The question is at which shear strain between [11-20] and [1-100] the minimum direct gap of Si4Ge (R3m) comes to 1.196 eV, within 0.009 eV. The runs use PBE in SIESTA. The crystal structures were relaxed beforehand with PBEsol, a different method. Runs are possible only at 0, +1.12, +2.25 and +3.38 %.

Run 1 is at 0 %. It gives 1.308 eV. Run 1 was at an end of the available range. The value was too high. The search continues on the one remaining side. Setting +1.12 % gives 1.257 eV. A linear estimate from the last two runs gives about +2.5 %. The run is made at +2.25 %, the nearest setting. Result: 1.198 eV. The result is close enough to the target. No further run is needed.

The table gives every run in sequence.

| strain (%) | minimum direct gap (eV) |
|---|---|
| 0 | 1.308 |
| 1.12 | 1.257 |
| 2.25 | 1.198 |